Which of 10 crystals of three elements has a band gap of 4.608 eV, within 0.200 eV? The band gap is calculated for one candidate at a time with evGW@r2SCAN in VASP 6.6.1. Before these calculations, the structures had been relaxed with a different method, r2SCAN+D3(BJ). The following table gives the mean atomic mass of every candidate, which is known in advance.

| candidate | structure | mean atomic mass (u) |
|---|---|---|
| In2TeSe | Cm | 109.05 |
| Ga2TeSe | R3m | 86.50 |
| H3SeC4 | P2_1/c | 16.25 |
| TeH3C4 | P2_1/c | 22.33 |
| H3C4S | P2_1/c | 10.39 |
| Al2TeSe | R3m | 65.13 |
| H2C7O6 | P-1 | 12.14 |
| H3C4O | P2_1/c | 8.38 |
| H2C7S6 | P-1 | 18.56 |
| In2TeSe | R3m | 109.05 |

The choice of candidates is guided by earlier results for crystals of three elements: there, a higher mean atomic mass mostly comes with a smaller band gap.

The first calculation is for In2TeSe (Cm). Its band gap comes out as 1.361 eV. Because the value is too low, the search turns to H2C7S6, which has a lower mean atomic mass (18.56 u). The calculation gives 3.146 eV. The last result falls short of the target, so H3C4O is calculated next, with a lower mean atomic mass of 8.38 u. It gives 5.753 eV. From the last two points, a straight line predicts a mean atomic mass of roughly 12.85 u. The nearest remaining crystal is H2C7O6, with 12.14 u. It yields 5.197 eV. The result is above the target. The search therefore moves to a crystal with a higher mean atomic mass, H3SeC4 (16.25 u), which gives 4.484 eV. With this result inside the tolerance, the crystal is identified, and the workflow stops after five runs.